Searching crystals of space group Imm2 that contain nitrogen for a crystal with a chosen density

One of 10 crystals of space group Imm2 that contain nitrogen is wanted with a density of 5.129 g/cm³, within 0.200 g/cm³. Candidates are calculated one at a time with SevenNet-0, using SevenNet.

The following table gives the known mean atomic mass for every candidate.

```
candidate    mean atomic mass (u)
Sc2Al2InN5                  32.87
ZrTi2TaVN5                  48.89
ZrHfTaNb2N5                 70.65
Sc2Al2GaN5                  28.36
P3N5                        20.37
Zr2TaNb2N5                  61.92
Ga3PN2                      44.69
Ti4MoCN4                    35.55
ZrHfAlN3                    56.45
ZrHfNb3CN4                  61.65
```

For crystals of space group Imm2 that contain nitrogen, previous calculations show that those with a higher mean atomic mass usually also have a higher density, and the search makes use of this trend. The calculation begins with Zr2TaNb2N5 and returns 8.890 g/cm³. That is too high, so the next candidate should have a lower mean atomic mass: Ti4MoCN4, with 35.55 u. It gives 6.049 g/cm³. Drawing a straight line through the two latest results suggests a mean atomic mass of roughly 27.01 u. The nearest remaining candidate is Sc2Al2GaN5, at 28.36 u, which yields 3.808 g/cm³. On a linear estimate from the last two results, the target lies at a mean atomic mass near 32.60 u. Sc2Al2InN5, with 32.87 u, is the closest of the remaining crystals and gives 5.123 g/cm³. That is within the tolerance, so this crystal is the one the search was looking for, found after four runs.